# Candidates for a target electronic permittivity among crystals of three elements

Which of 9 crystals of three elements has an electronic permittivity of 3.171 within 0.090? Candidates are calculated one at a time with PW91 in VASP. The crystal structures were relaxed beforehand with a different method, PBEsol. For each candidate, minimum direct gap is already available from earlier calculations:

```
candidate     structure  minimum direct gap (eV)
CaPbF4             R-3m                      4.9
SrHF       half-Heusler                      4.8
SrCaF4             R-3m                      7.3
ScAlO3              R3c                      4.9
LiHS               Ama2                      3.4
ZnHF       half-Heusler                      2.1
ScAlN2              R3m                      3.2
CdHF       half-Heusler                      2.3
BaHF       half-Heusler                      3.9
```

Earlier results for crystals of three elements show that a larger minimum direct gap mostly goes with a lower electronic permittivity. This guides the choice among crystals of three elements.

1. The first candidate is SrCaF4, with an electronic permittivity of 2.271.
2. The last value is too low. Moving to a smaller minimum direct gap, the next candidate is CaPbF4, with 4.9 eV. It gives 2.818.
3. From a straight line through the two latest results, the target corresponds to a minimum direct gap of about 3.4 eV. The next candidate is LiHS, at 3.4 eV, with a result of 3.187.

The target of 3.171 is met by this crystal, and the search stops here.